This search covers 12 crystals of three elements. The goal is a shear modulus of 34.96 GPa within 3.00 GPa, and we calculate candidates one at a time using PBEsol in VASP 6.6.1. From earlier calculations, the volume per atom is already known for every candidate:

```json
[
  {"candidate": "Sr3CaSe4", "structure": "Pm-3m", "volume per atom (Å³)": 28.8},
  {"candidate": "PdAsSe", "structure": "P2_13", "volume per atom (Å³)": 18.7},
  {"candidate": "AlGa2P3", "structure": "P3m1", "volume per atom (Å³)": 20.2},
  {"candidate": "TiMo2B6", "structure": "R-3m", "volume per atom (Å³)": 8.5},
  {"candidate": "Li6H5F", "structure": "C2/m", "volume per atom (Å³)": 7.9},
  {"candidate": "Sr3VO4", "structure": "Pm-3m", "volume per atom (Å³)": 15.2},
  {"candidate": "Pb2TeS", "structure": "R-3m", "volume per atom (Å³)": 29.3},
  {"candidate": "ZnSiN2", "structure": "R3m", "volume per atom (Å³)": 10.5},
  {"candidate": "Sr2FeH6", "structure": "Fm-3m", "volume per atom (Å³)": 11.0},
  {"candidate": "Na8SeS3", "structure": "Pm-3m", "volume per atom (Å³)": 23.5},
  {"candidate": "Cd2SeS", "structure": "P4/mmm", "volume per atom (Å³)": 21.1},
  {"candidate": "ZnCdO2", "structure": "R3m", "volume per atom (Å³)": 13.9}
]
```

Among crystals of three elements, a larger volume per atom has mostly gone with a lower shear modulus in earlier results. We use that to guide the choice.

1. Our first calculation is for Sr3VO4 and gives 66.47 GPa.
2. The result is too high, so the next volume per atom should be larger. AlGa2P3 has 20.2 Å³. It gives 50.37 GPa.
3. Drawing a straight line through the last two points, the target should sit at a volume per atom near 25.0 Å³. The closest remaining candidate is Na8SeS3 at 23.5 Å³, which gives 17.69 GPa.
4. Following a straight line through the two latest results, we aim for a volume per atom of about 21.8 Å³. That points to Cd2SeS (21.1 Å³), which gives 34.31 GPa.

This crystal meets the requirement, which finishes the search after four runs.